In this exercise we look for the strain along [1-100] under uniaxial stress at which YScAlInO6 (R3) has a band gap of 3.605 eV, within 0.010 eV. The calculations are done with PBE in Quantum ESPRESSO. We are restricted to the settings -1.5, 0, +1.5 and +3 %, and no other runs can be performed.

We begin at 0 % and obtain 3.693 eV.

The value is above the target. Since one run alone does not show the direction, we try +1.5 % next and obtain 3.600 eV. This is within the tolerance of the target, so the search ends here.